The question here is at which pressure the mean nearest-neighbour distance of TiMo (Cmmm) reaches 2.5498 Å, within 0.0030 Å. I answered it with LDA calculations in SIESTA. The set of possible settings is 0, 4, 8, 12 and 16 GPa, and no others can be run.

At 8 GPa, the first run gives 2.5797 Å.

So far the result is too high. Since pressure usually brings the atoms closer together, the next setting should be 16 GPa. The run with 16 GPa gives 2.5512 Å.

This is within the tolerance. The search is complete.